### Selecting a crystal from crystals of space group P4/nmm by its volume per atom

Which of 12 crystals of space group P4/nmm has a volume per atom of 16.8 Å³, within 0.6 Å³? To answer this, the volume per atom was calculated one candidate at a time using PBEsol in VASP 6.6.1. The mean atomic mass of every candidate is already known and is listed in the table below.

| candidate | mean atomic mass (u) |
|---|---|
| BaHI | 88.4 |
| CaMnPb | 100.7 |
| FeCo | 57.4 |
| LaTiAlPbO6 | 51.7 |
| TiAlN2 | 25.7 |
| CrWAsO | 81.7 |
| BaSrZrHfO6 | 59.1 |
| NbAgSi2 | 64.2 |
| CeGa2Pd2 | 98.5 |
| NaLaMoO5 | 42.2 |
| HfGeS | 94.4 |
| SrMnSi | 56.9 |

Earlier results for crystals of space group P4/nmm show that those with a higher mean atomic mass mostly also have a larger volume per atom, and this trend was used to guide the choice of candidates.

Starting with FeCo, the volume per atom comes out as 10.8 Å³. The result is too low, which points to a higher mean atomic mass. The next candidate is therefore CrWAsO, with a mean atomic mass of 81.7 u, and it gives 16.9 Å³. This meets the target: CrWAsO gives 16.9 Å³, after two runs in total.